### Biaxial strain in the (0001) plane as a means of setting the density of LiNbO3 (R-3c)

The following runs, performed with WC in SIESTA 5.4.2, seek the biaxial strain in the (0001) plane that brings the density of LiNbO3 (R-3c) to 4.754 g/cm³, with a tolerance of 0.020 g/cm³. Calculations are available only at the following settings: -3, -1.5, 0, +1.5 and +3 %.

A first calculation at +1.5 % returns 4.500 g/cm³.

So far the result is too low. It is known that stretching a crystal usually lowers its density. The search therefore moves to 0 %, which yields 4.587 g/cm³.

The straight line defined by the last two runs meets the target at approximately -2.9 %. The next run is therefore made at -3 %, the nearest available setting, giving 4.761 g/cm³.

With 4.761 g/cm³ at -3 %, the target is reached. The search required three runs.

The following table records every run discussed here, in the sequence of execution.

```
strain (%)  density (g/cm³)
1.5                   4.500
0                     4.587
-3                    4.761
```